**Finding a target ionisation energy among films that contain yttrium**

We search 15 films that contain yttrium for an ionisation energy of 7.245 eV within 0.200 eV, running r2SCAN in VASP 6.6.1 for one candidate after another. Structures come from an earlier relaxation with PBE. For each candidate, the band gap is already known from previous calculations:

```
candidate,crystal structure,film,band gap (eV)
YIn2N3(010),Immm,9.7 Å,0.7
YAl2InN4(11-20),P3m1,8.5 Å,1.6
YClO(100),P4/nmm,9.8 Å,4.9
La4Y2O9(100),C2/m,13.5 Å,2.1
YSc5N6(100),C2/m,13.8 Å,0.4
YIrC2(110),Amm2,8.5 Å,0.4
Y3C2I(11-20),P-3m1,7.5 Å,0.7
Y2O3(0001),P-3m1,17.7 Å,4.8
Y3Sc2InN6(010),–,"7 Å, Y at the surface",1.2
La2YSc2InN6(010),–,"7 Å, La at the surface",0.6
YScN2(110),P4/mmm,14.2 Å,0.4
Y2Te2O(11-20),P-6m2,4.0 Å,1.0
YB6(111),Pm-3m,4.7 Å,0.2
YNbO4(100),P2_1,10.4 Å,3.2
YTaO4(010),P2/c,5.5 Å,5.2
```

In earlier results for films that contain yttrium, the ionisation energy is mostly higher where the band gap is larger. The search relies on this within these crystals.

For YB6(111), the first candidate, the calculated ionisation energy is 4.579 eV.

Since the value is too low, we choose YNbO4(100), whose band gap is larger at 3.2 eV. The result is 7.105 eV.

It is the crystal that was looked for, found after two runs.